This search goes through 8 crystals of space group Immm to find a Young's modulus of 254.81 GPa within 10.00 GPa. The calculations use PBE in GPAW, one candidate at a time. For each candidate, the mean nearest-neighbour distance has been calculated before. These values are summarised in the table that follows.

```
candidate   mean nearest-neighbour distance (Å)
YSc2N3                                     2.27
NaLi5CdCl8                                 2.62
Hf2GeSnO8                                  2.00
Na2Au3                                     2.86
ZrSi2SnO8                                  1.86
SiGeSn2O8                                  1.89
YIn2N3                                     2.35
BaCa2F6                                    2.43
```

Earlier results are available for crystals of space group Immm. They show that the Young's modulus mostly falls as the mean nearest-neighbour distance rises, so a larger mean nearest-neighbour distance points to a lower Young's modulus. This guides the selection.

The first calculation, for BaCa2F6, gives 70.76 GPa.

This result is too low, so the next candidate should have a smaller mean nearest-neighbour distance. It is SiGeSn2O8, with a mean nearest-neighbour distance of 1.89 Å, and gives 280.37 GPa.

Drawing a straight line through the last two results gives a mean nearest-neighbour distance near 1.96 Å. Hf2GeSnO8, with a mean nearest-neighbour distance of 2.00 Å, is the nearest candidate left and yields 254.53 GPa.

The result agrees with the target of 254.81 GPa within the tolerance. This crystal is the one looked for.